### KHf2BiO6 (Amm2): adjusting biaxial strain in the (001) plane to reach a prescribed band gap

The question addressed is which biaxial strain in the (001) plane brings the band gap of KHf2BiO6 (Amm2) to 3.42 eV, within 0.01 eV. Answers are obtained from MS2 calculations carried out in VASP 6.6.1. Prior to these calculations, all structures were relaxed with PBE. Calculations are available only at the following settings: 0, +0.8, +1.6 and +2.4 %.

The initial setting is 0 %. This gives 3.62 eV. The first run used the extreme setting, and the value it gave is too high. Only settings on one side of the range remain, so +0.8 % is tried next. It gives 3.56 eV.

Drawing a straight line through the two most recent points, one expects the target at roughly +2.67 %. The run at +2.4 %, the nearest available setting, gives 3.42 eV. The target of 3.42 eV is thereby met within the tolerance, and the search stops here.